The question addressed here is what pressure gives Be2C (antifluorite) a lattice thermal conductivity at 300 K of 173.7 W/(m K), within 3.0 W/(m K). It is answered by a sequence of PBEsol calculations in Quantum ESPRESSO 7.5. Calculations are available only at the following settings: 0, 5, 10, 15 and 20 GPa.

The search begins at 0 GPa, where the result is 112.1 W/(m K). At the extreme setting used first, the value was too low. This leaves only the settings on one side to be tried. The run at 10 GPa gives 143.2 W/(m K).

A straight line through the last two runs reaches the target at about 19.8 GPa. The nearest available setting is 20 GPa, which gives 175.6 W/(m K). The result is within the tolerance, so no further run is needed. In total, three runs were made.